At which share of Nb replaced by Cr does the volume per atom of TaNbN2 (P-6) reach 10.914 Å³, within 0.060 Å³? Calculations with SevenNet-0 in SevenNet are used to find it. Runs are possible at 0, 33.3, 66.7 and 100 % only.

The search begins at 0 %, which gives 11.656 Å³. The value from the first run, taken at a range limit, exceeds the target. The search continues on the one open side with 66.7 %, which gives 10.938 Å³. This matches the target within tolerance. Two runs in total.